Problem: at which pressure does the lattice parameter a of ScTaO4 (P-4m2) reach 3.454 Å, to within 0.002 Å? We answer this with PET-OMAD-S+D3(BJ) calculations in UPET 0.3.1. Keep in mind that calculations are available only at 0, 2.5, 5, 7.5 and 10 GPa, so the answer has to be one of these settings.

The calculation at 0 GPa comes out at 3.465 Å. So far the result is too high. Recall that pressure usually shortens the lattice parameters. Following that, we try 2.5 GPa next and obtain 3.455 Å. The result lies within the tolerance, and we are done.